# Crystals of space group P-6m2 screened for a given density

Among 10 crystals of space group P-6m2, one with a density of 3.36 g/cm³ ± 0.20 g/cm³ is to be found. PBE calculations in Quantum ESPRESSO 7.5 are made for one candidate at a time.

Known values of mean atomic mass for all candidates are given in the following table.

```
candidate	mean atomic mass (u)
Sr2Ag2BiAs	112.48
MgBe7	10.92
V2CuAuTe4	109.10
Li6CO	8.71
Sc2GaInS6	46.68
RbPb2PBr2	115.11
Na2ZrWS4	56.16
Zr3MoN4	53.21
Cu2SnSb	91.89
Sr2Cd5Pt5	142.72
```

The candidates were chosen with the help of a trend seen in earlier results for crystals of space group P-6m2: where the mean atomic mass is higher, the density is mostly higher as well.

The first candidate is Sr2Ag2BiAs, for which 6.59 g/cm³ is obtained. The result is above the target. Na2ZrWS4, whose mean atomic mass is lower (56.16 u), is calculated next, and 4.89 g/cm³ is obtained. Since the value is too high, a lower mean atomic mass is looked for. Sc2GaInS6 (46.68 u) is chosen and gives 3.46 g/cm³. The search is complete at this point. The crystal sought is this one, found after three runs.